For HfTi2NbO8 (Pmmm), we look for the biaxial strain in the (001) plane that brings the mean nearest-neighbour distance to 2.001 Å, within 0.003 Å. Each run uses r2SCAN in VASP 6.6.1. Here the calculations cover -3.6, -2.4, -1.2 and 0 % and no other settings.

We begin with -1.2 %, which gives 1.983 Å. Right now we are too low. Here the physics helps: stretching a crystal usually moves its atoms apart. That points us to 0 %, which gives 2.002 Å. We now hit 2.001 Å within the tolerance, which finishes the search after two runs.